For MgAlHC (P4/mmm), the question is which strain along [110] under uniaxial stress yields a volume per atom of 9.864 Å³, within 0.006 Å³. The answer is sought through PBEsol calculations performed with Quantum ESPRESSO. The runs were restricted to -1.5, -0.75, 0, +0.75 and +1.5 %, and no other settings can be evaluated.

The run at -0.75 % returns 9.852 Å³. At this stage the result is too low. It is known that stretching a crystal usually gives it more volume. The search therefore moves to +0.75 %, where the value is 9.909 Å³. Between -0.75 % and +0.75 % the target must be crossed, and 0 % is therefore taken next. It returns 9.880 Å³. Between -0.75 % and 0 %, two neighbouring settings, the result passes through the target of 9.864 Å³. Neither setting, however, gives a value within the tolerance, so the search finds no match. The nearest value is 9.852 Å³, obtained with -0.75 %. Interpolating linearly gives an estimate of about -0.43 % for the target.

Table of all runs, listed in the order of execution:

```
strain (%),volume per atom (Å³)
-0.75,9.852
0.75,9.909
0,9.880
```